We search 10 crystals of two elements for an effective hole mass of 0.824 mₑ, within 0.020 mₑ. Each candidate is calculated in turn with PBEsol in Elk 10.4.9. All structures were first relaxed with PBE. The calculations here used those structures. The following table lists the minimum direct gap of the candidates. All values come from earlier calculations.

```
candidate         minimum direct gap (eV)
CaSe (rock salt)                    2.910
MgO (rock salt)                     4.407
Cs3Sb (Fm-3m)                       0.897
CaO (rock salt)                     3.938
Y2O3 (P-3m1)                        4.304
CaS (rock salt)                     3.076
Sn3As4 (P-43m)                      0.450
Si2Ge (I-4m2)                       0.527
CaTe (rock salt)                    2.575
AlN (wurtzite)                      3.949
```

The choice follows a trend seen in earlier results for crystals of two elements. Those with a larger minimum direct gap mostly have a larger effective hole mass.

The search begins with Cs3Sb, which gives an effective hole mass of 0.740 mₑ.

This is too low. So a crystal with a larger minimum direct gap is next: CaTe, with a minimum direct gap of 2.575 eV. It gives 0.318 mₑ.

This result goes the wrong way. By the rule of thumb, CaTe should have come closer. Clearly the minimum direct gap is not the only factor. The search continues. Since the result is too low, MgO comes next. Its minimum direct gap of 4.407 eV is larger. The calculation gives 0.834 mₑ.

This meets the target of 0.824 mₑ, so the search ends here.